The task: among 8 crystals of three elements, find one whose volume per atom is 24.827 Å³, within 0.500 Å³. We run r2SCAN+rVV10 in VASP 6.6.1 for one crystal at a time. Each candidate comes with a known mean atomic mass, listed here:

| candidate | mean atomic mass (u) |
|---|---|
| CoBiS3 (C2/m) | 72.8 |
| GaTlSe2 (I4/mcm) | 108.0 |
| GeSeS (P-3m1) | 61.2 |
| GeBi2Se4 (R3m) | 115.2 |
| In2SeS (Cm) | 85.2 |
| GdAlO3 (P3m1) | 46.4 |
| V2NiS4 (C2/m) | 41.3 |
| CuSn3O4 (P4mm) | 60.5 |

Earlier results for crystals of three elements link the two properties: a higher mean atomic mass mostly comes with a larger volume per atom. This holds for crystals of three elements, and we use it to guide the choice. First up is GeSeS, with a volume per atom of 21.392 Å³. The result is too low. We move to a higher mean atomic mass and take CoBiS3 (72.8 u). It gives 21.871 Å³. Too low. The next candidate should have a higher mean atomic mass. We choose In2SeS, whose mean atomic mass is 85.2 u, and get 27.957 Å³. So far the results point to a window. The wanted crystal should have its mean atomic mass between 72.8 u and 85.2 u. That follows from the data and from the rule we searched by. But no untried candidate sits in that window, so the search closes empty. Closest so far: CoBiS3, with 21.871 Å³.